Share of Si replaced by Sn as a control parameter for the band gap of HfSi3O8 (C2)

For HfSi3O8 (C2), the share of Si replaced by Sn is sought at which the band gap comes to 3.832 eV, with a tolerance of 0.020 eV. The runs are r2SCAN+rVV10 calculations performed in VASP 6.6.1. The calculations were performed on structures relaxed beforehand with PBE. Within the present scheme, calculations are possible exclusively at 0, 33.3, 66.7 and 100 %.

Starting at 66.7 %, the calculation returns 3.781 eV. The value falls short of the target. Since one run does not indicate the direction of change, a second calculation is made at 33.3 %. It gives 3.843 eV. Since this is within the tolerance, the search terminates here, having required two runs.